Here's a search for the biaxial strain in the (0001) plane at which Nb2CN (R-3m) has a mean nearest-neighbour distance of 2.1793 Å (tolerance 0.0008 Å). All runs are PBEsol, done in VASP. Only -2.25, -1.5, -0.75 and 0 % are available as settings for the runs, so intermediate values can't be checked directly.

Starting at 0 %, the result is 2.1954 Å. As the value is too high and stretching a crystal usually moves its atoms apart, the search shifts to −0.75 %. That run gave 2.1893 Å. Drawing a straight line through the last two results puts the target at roughly −1.98 %. The closest available setting, −2.25 %, gives 2.1789 Å. This one is inside the tolerance, which ends the search.